Which of 10 films with (10-10) faces has a surface energy of 0.94 J/m², within 0.08 J/m²? The surface energy is calculated with PET-MAD-S 1.6 in UPET 0.3.1, one candidate at a time.

The following values of mean nearest-neighbour distance come from earlier calculations on the candidates.

| candidate | crystal structure | film | mean nearest-neighbour distance (Å) |
|---|---|---|---|
| La2Sn(10-10) | P6_3/mmc | 14.7 Å | 3.2224 |
| InN(10-10) | wurtzite | 6.1 Å | 2.0650 |
| TaSiC2(10-10) | P6_3mc | 8.3 Å | 1.9123 |
| Ta2NbN3(10-10) | P-62c | 13.6 Å | 2.0458 |
| AlAs(10-10) | wurtzite | 14.0 Å | 2.4245 |
| GaN(10-10) | wurtzite | 11.2 Å | 1.8910 |
| Zr2TiN3(10-10) | P-3m1 | 5.5 Å | 2.0480 |
| NaS(10-10) | P-62m | 11.1 Å | 2.4615 |
| LiCdCu2(10-10) | P6_3/mmc | 11.0 Å | 2.5001 |
| Ag(10-10) | hcp | 12.4 Å | 2.8641 |

Earlier results for films with (10-10) faces show that those with a larger mean nearest-neighbour distance mostly have a lower surface energy. This trend guides the choice of candidates, and it applies only to films with (10-10) faces. Starting with LiCdCu2(10-10), the calculated surface energy is 1.30 J/m². Above target, so a larger mean nearest-neighbour distance is needed. Ag(10-10), at 2.8641 Å, gives 0.95 J/m². The value lies within the tolerance, so this crystal is the answer to the search.